Search for the biaxial strain in the (0001) plane that brings the density of HfTi4Se10 (P-3m1) to 6.385 g/cm³, within 0.020 g/cm³. The values are calculated with PBE+D3(BJ) in GPAW. Runs can be made only at -3.6, -2.4, -1.2 and 0 %. Settings in between cannot be run.

The search begins at 0 %, with a result of 6.059 g/cm³. Because stretching a crystal usually lowers its density and the current value is too low, the next setting to try is −2.4 %. This yields 6.289 g/cm³. A straight line through the last two runs reaches the target at about −3.4 %. The nearest available setting is −3.6 %. It gives 6.398 g/cm³. The result is close enough to the target 6.385 g/cm³. No further run is needed.